Below, the strain along the line at right angles to a shortest lattice vector under uniaxial stress is varied for CrClO (single layer) until its electron affinity lies within 0.005 eV of 4.924 eV. The calculations were done in VASP with LAK. The crystal structures were relaxed beforehand with a different method, r2SCAN. Keep in mind that runs exist for -1, -0.5, 0, +0.5 and +1 % only.

The first run, at +0.5 %, gives 4.898 eV.
Too low. Since one point says nothing about the direction, we make a second run at +1 %, which gives 4.924 eV.
Since this is within the tolerance, the search is complete.